The question was at which biaxial strain in the (001) plane the density of ZrO2 (P4_2/nmc) reached 5.635 g/cm³, within 0.020 g/cm³. I answered it with calculations using CHGNet 0.3.0 in the chgnet package. The calculations could only be run at -2.4, -1.2, 0, +1.2 and +2.4 %.

I started at +1.2 %, which gave 5.723 g/cm³. The result so far was too high, and stretching a crystal usually lowers its density. That pointed to +2.4 % as the next setting, which gave 5.624 g/cm³. That met the target: at +2.4 % the value was 5.624 g/cm³, against 5.635 g/cm³, after two runs in total.